We look for the pressure at which Sn3Bi2 (Pn-3m) has a volume per atom of 36.5 Å³, within 0.1 Å³, and run PBEsol calculations in Quantum ESPRESSO 7.5 to find it. Runs exist only at the following settings: 0, 0.5, 1 and 2 GPa.

The first run, at 0 GPa, gives 37.4 Å³. Because the value is too high and pressure lowers the volume per atom, the search chooses 0.5 GPa next. That run returns 36.9 Å³. Drawing a straight line through the last two results, we expect the target at about 0.90 GPa. The run at 1 GPa, the nearest option, yields 36.5 Å³. This value falls within the tolerance of the target, so the search ends here after three runs.